Target: a density of 6.171 g/cm³ for NbCrSiC (R3m), with a tolerance of 0.010 g/cm³. The setting to vary is the biaxial strain in the (0001) plane, and the calculations use PBEsol in VASP 6.6.1. The settings available for the runs are -2, -1, 0, +1 and +2 %, and no others.

We start at +1 % and get 6.231 g/cm³. The current value is too high. From physics, stretching a crystal usually lowers its density. That points us to +2 %, and the run gives 6.166 g/cm³. The result matches the target within the tolerance, so we stop here.